### The strain along [010] under uniaxial stress that gives Al2GaSb3 (Imm2) a chosen transverse strain

The transverse strain of Al2GaSb3 (Imm2) should come to −0.219 %, within 0.050 %. The strain along [010] under uniaxial stress that achieves this is sought with PBE in VASP. The available settings are -2, -1, +1 and +2 %, and nothing in between can be run.

The first run, at −2 %, gives 0.469 %. So far the result is too high, and a crystal that is stretched in one direction usually shrinks across it. That points to +1 %, which gives −0.241 %. Close enough to −0.219 %. The search stops after two runs. Interpolation between the runs puts exactly −0.219 % at roughly +0.91 %.